Search over 12 crystals of three elements for an estimated Vickers hardness of 3.40 GPa within 0.60 GPa. Method: PET-OMat-S in UPET, one candidate per run.

The table lists the bulk modulus of every candidate, as known from earlier calculations.

\begin{tabular}{lrr}
\hline
candidate & structure & bulk modulus (GPa) \\
\hline
B6Sb5As & P3m1 & 101.5 \\
In4AsP3 & Cm & 54.5 \\
GaIn4As5 & Imm2 & 50.1 \\
Si6Ge7Sn & R3 & 67.3 \\
Al3Ga4As7 & R3m & 62.5 \\
Si4GeC5 & I-4 & 197.3 \\
GaInAs2 & P-4m2 & 51.7 \\
Si6Ge3C & Cm & 87.2 \\
Ga3InN4 & P3m1 & 146.8 \\
GaBN2 & R3m & 226.6 \\
Al2AsP & R3m & 73.8 \\
In2SbAs & Pmn2\_1 & 42.2 \\
\hline
\end{tabular}

Guide: for crystals of three elements, earlier results show a higher estimated Vickers hardness mostly where the bulk modulus is higher. First: GaBN2, giving 18.31 GPa. Too high. Next is B6Sb5As, whose bulk modulus is lower (101.5 GPa). Result: 12.74 GPa. The result is too high. In2SbAs, with the lower bulk modulus of 42.2 GPa, follows and gives 3.33 GPa. This is the crystal sought. The search took three runs.